Using LDA (VWN) in FLEUR MaX-R8.1, we calculated the band gap for one candidate at a time in order to find which of 9 crystals of space group P3m1 that contain nitrogen reaches 3.1 eV within 0.1 eV. The crystal structures used in these calculations had previously been relaxed with PBEsol. The candidates and their known mean atomic masses are listed in the table below.

\begin{tabular}{lr}
\hline
candidate & mean atomic mass (u) \\
\hline
AlGa3P2N2 & 40.76 \\
MgSiN2 & 20.10 \\
MgSnN2 & 42.76 \\
ScAlN2 & 24.99 \\
Al2BN3 & 17.80 \\
MgGeN2 & 31.24 \\
HfTi2CN2 & 52.37 \\
ZnSiN2 & 30.37 \\
Ga3P2N & 47.52 \\
\hline
\end{tabular}

Among crystals of space group P3m1 that contain nitrogen, earlier results show that a higher mean atomic mass generally goes with a smaller band gap. This trend guided the choice of candidates. The initial candidate was ZnSiN2, whose band gap came out at 0.8 eV. Since the value was too low, Al2BN3 was calculated next, its mean atomic mass of 17.80 u being lower. The result was 3.0 eV. As the value lies within the tolerance, this is the crystal sought, found after two runs.